### Which of the crystals of space group I-42m meets a band gap target

Aim: among 10 crystals of space group I-42m, find one with a band gap of 2.2 eV, within 0.1 eV. Candidates are calculated one by one with revPBE in GPAW. Before these calculations, each structure was relaxed with PBEsol.

Each candidate's mean atomic mass is already available:

```
candidate,mean atomic mass (u)
Cs3VO4,64.21
MnAg2SnS4,64.70
MnIn2SnTe4,114.21
SrHf2PbO6,74.78
SrSn2PbO6,62.82
Na3VO4,22.99
In2Ag7Au5Sn2,137.94
MnIn2PbTe4,125.27
ZrMnIn2Te4,110.78
BaSrZr2O6,50.34
```

Earlier results for crystals of space group I-42m show that a higher mean atomic mass mostly goes with a smaller band gap. This guides the choice of the next candidate. For SrHf2PbO6, calculated first, the result is 3.5 eV. The result is too high. The next candidate is MnIn2SnTe4, with a higher mean atomic mass of 114.21 u. It gives 0.0 eV. A lower mean atomic mass should raise the result. Candidate ZrMnIn2Te4 (110.78 u) gives 0.2 eV. End of search, three runs in total. By the results and the rule used to choose candidates, the mean atomic mass sought lies between 74.78 u and 110.78 u. No untried candidate has a mean atomic mass in this window. Closest: SrHf2PbO6, with 3.5 eV.